Target for this search: an elastic constant C33 of 330.37 GPa, within 10.00 GPa, among 12 crystals of space group P-6m2. The candidates are calculated one by one with PBE in GPAW.

Earlier calculations provide the volume per atom for every candidate, as given in the following table.

```
candidate     volume per atom (Å³)
La2Se2S                       35.1
Ba3Te2Se                      41.9
SiGe                          22.1
TiWSi2                        15.0
CdCu2Sn                       19.1
Cs3IBr2                       53.6
Cs2Cd2Br3Cl3                  35.1
TiNbAlC                       14.2
Al4P2S3                       19.1
MgPb3                         29.5
Al2CuAgO4                     10.9
Mg2TeSe                       23.8
```

The choice is guided by a trend seen in earlier results for crystals of space group P-6m2: where the volume per atom is larger, the elastic constant C33 is mostly lower.

The first calculation, for La2Se2S, yielded 109.71 GPa.

Too low. Following the rule of thumb, TiWSi2 was chosen next for its smaller volume per atom of 15.0 Å³, and it gave 325.24 GPa.

The result matches the target of 330.37 GPa, so this is the crystal that was looked for. The search took two runs.